## Selecting from crystals of space group R-3m that contain sulfur by maximum atomic spin moment

This brief records a search among 9 crystals of space group R-3m that contain sulfur for a maximum atomic spin moment of 3.7 μB (tolerance 0.1 μB). Each candidate is calculated in turn with VASP 6.6.1 at the PBEsol level. For each candidate, the mean nearest-neighbour distance has already been calculated. These values are as follows.

\begin{tabular}{lr}
\hline
candidate & mean nearest-neighbour distance (Å) \\
\hline
NaCrS2 & 2.505 \\
TaVS2 & 2.462 \\
FeCoS2 & 2.316 \\
Co3Pb2S2 & 2.309 \\
Li2Cr3SO8 & 1.880 \\
Eu2TeS & 2.968 \\
Co3Sn2S2 & 2.282 \\
Fe3PtSiS2 & 2.299 \\
Co3Ge2S2 & 2.238 \\
\hline
\end{tabular}

Among crystals of space group R-3m that contain sulfur, a larger mean nearest-neighbour distance has in earlier results mostly gone together with a larger maximum atomic spin moment. The search makes use of this tendency.

TaVS2 is calculated first. Its maximum atomic spin moment is 0.1 μB.

The result is too low, so a crystal with a larger mean nearest-neighbour distance is taken next: Eu2TeS, with a mean nearest-neighbour distance of 2.968 Å. It gives 6.6 μB.

Being too high, the last result points to a smaller mean nearest-neighbour distance. NaCrS2, with 2.505 Å, is calculated next and gives 2.9 μB.

For the target of 3.7 μB, the mean nearest-neighbour distance should lie between 2.505 Å and 2.968 Å, according to the results obtained and the rule applied throughout the search. No untried candidate falls within that window, and the search therefore ends here without a result. The closest value, 2.9 μB, was found for NaCrS2.